Which of 16 films that contain cadmium has an ionisation energy of 5.538 eV, within 0.100 eV? We calculate the ionisation energy for one candidate at a time, with LDA in SIESTA. Earlier calculations supply one number per candidate: its band gap. The table gives these numbers.

| candidate | crystal structure | film | band gap (eV) |
|---|---|---|---|
| Mg2ZnCdO4(001) | – | 12 Å, Cd at the surface | 0.644 |
| Zn2CdHg3Te6(010) | Cm | 13.4 Å | 1.189 |
| Cd3Br4F2(100) | I4/mmm | 15.8 Å | 1.812 |
| MgCdTe2(11-20) | P3m1 | 11.4 Å | 2.032 |
| CdHgS2(11-20) | R3m | 6.2 Å | 1.478 |
| BaCd2Sb2(10-11) | – | 7 Å, Ba at the surface | 0.606 |
| Zn2CdSe3(11-20) | P3m1 | 8.1 Å | 1.907 |
| CdS(110) | zinc blende | 14.4 Å | 1.556 |
| ScInCdO4(11-20) | R3m | 5.1 Å | 1.434 |
| Cd2SnO4(010) | Pbam | 10.0 Å | 0.736 |
| CdGe2Te3(11-20) | – | 13 Å, Cd at the surface | 0.455 |
| Zn3Cd2F10(001) | – | 8 Å, Cd at the surface | 3.015 |
| SrCdF4(11-20) | R-3m | 4.0 Å | 4.544 |
| Cd2TeSe(100) | Pmn2_1 | 4.5 Å | 2.102 |
| Cd2TeS(110) | – | 9 Å, S at the surface | 1.075 |
| SrCd2Sb2(10-11) | – | 7 Å, Sr at the surface | 0.632 |

A rule of thumb guides the next pick. In earlier results for films that contain cadmium, those with a larger band gap mostly have a higher ionisation energy.

The search begins with Zn2CdHg3Te6(010). The calculation gives 5.231 eV. Too low. CdS(110) has a larger band gap, namely 1.556 eV, so it comes next. It gives 6.039 eV. A straight line through the last two results puts the target at a band gap of about 1.328 eV. Of the crystals left, ScInCdO4(11-20) comes closest, at 1.434 eV. It gives 5.533 eV. This is the crystal the search was looking for.